This workflow searches 8 crystals of space group R-3m for a minimum direct gap of 3.648 eV, accepting results within 0.100 eV. Each candidate is calculated in turn with HSE06 in PySCF 2.15.1. The crystal structures were relaxed beforehand with PBEsol. The mean atomic mass of each candidate is already known and is listed below.

<table>
<tr><th>candidate</th><th>mean atomic mass (u)</th></tr>
<tr><td>CsLaS2</td><td>84.0</td></tr>
<tr><td>TlBiS2</td><td>119.4</td></tr>
<tr><td>RbLaS2</td><td>72.1</td></tr>
<tr><td>CsLaCl4</td><td>68.9</td></tr>
<tr><td>TlBiTe2</td><td>167.1</td></tr>
<tr><td>GeSnTe2</td><td>111.6</td></tr>
<tr><td>CsBiSe2</td><td>125.0</td></tr>
<tr><td>KLaS2</td><td>60.5</td></tr>
</table>

Among crystals of space group R-3m, a higher mean atomic mass has mostly gone with a smaller minimum direct gap in earlier results. The search uses this to decide which candidate to try.

We begin with TlBiS2, which gives 0.674 eV. The last result is short of the target, so the search moves to CsLaCl4, which has a lower mean atomic mass (68.9 u). It returns 6.220 eV. Drawing a straight line through the two most recent results points to a mean atomic mass near 92.3 u. We therefore try CsLaS2 (84.0 u) and obtain 3.468 eV. The last two results, joined by a straight line, indicate a mean atomic mass of around 83.0 u. The closest candidate still available is RbLaS2 (72.1 u). Its result is 3.604 eV. The search stops at RbLaS2, which gives 3.604 eV and so meets the target of 3.648 eV after four runs.